We search 12 crystals of space group R-3m for a density of 5.0 g/cm³, within 0.1 g/cm³. Candidates are calculated one by one with r2SCAN+D3(BJ)-ATM in the unnamed plane-wave code. The table gives the known mean atomic mass of each candidate.

```json
[
  {"candidate": "Ba3Ta2O8", "mean atomic mass (u)": 69},
  {"candidate": "GaCuO2", "mean atomic mass (u)": 41},
  {"candidate": "Zr4C3O", "mean atomic mass (u)": 52},
  {"candidate": "Ta2Mo2O11", "mean atomic mass (u)": 49},
  {"candidate": "LiAlO2", "mean atomic mass (u)": 16},
  {"candidate": "Hf4C3O", "mean atomic mass (u)": 96},
  {"candidate": "MgZnO2", "mean atomic mass (u)": 30},
  {"candidate": "Cs4GeSnCl12", "mean atomic mass (u)": 64},
  {"candidate": "HfS2", "mean atomic mass (u)": 81},
  {"candidate": "CdCN2", "mean atomic mass (u)": 38},
  {"candidate": "AlGaCu2O4", "mean atomic mass (u)": 36},
  {"candidate": "Ca2NCl", "mean atomic mass (u)": 32}
]
```

For crystals of space group R-3m, earlier results show that a higher mean atomic mass mostly goes with a higher density. This guides the choice.

Starting with Hf4C3O, we obtain 12.9 g/cm³.

The result exceeds the target, so a lower mean atomic mass is needed. LiAlO2 has 16 u and gives 3.5 g/cm³.

The last two results, joined by a straight line, point to a mean atomic mass of about 29 u. Nearest among the remaining crystals is MgZnO2, with 30 u. Its result is 5.4 g/cm³.

This search found nothing. The target was 5.0 g/cm³. Read with the search rule, the results so far put the mean atomic mass of the wanted crystal between 16 u and 30 u. No remaining candidate has a mean atomic mass in that range. The nearest result was 5.4 g/cm³, for MgZnO2.